Using MACE-MPA-0 in MACE 0.3.16, I searched for the biaxial strain in the (0001) plane that brings the density of InN (wurtzite) to 6.53 g/cm³, within 0.01 g/cm³. The available settings are 0, +1, +2 and +3 %. No runs are possible between or beyond these values.

I began with a run at 0 % and got 6.61 g/cm³.

The current value is too high. Stretching a crystal usually lowers its density, so I chose +2 % as the next setting. It gave 6.45 g/cm³.

Following a straight line through the last two runs leads to about +1.0 %. The nearest available setting, +1 %, gave 6.53 g/cm³.

Since this lies within the tolerance, no further runs were needed. The search took three runs in total.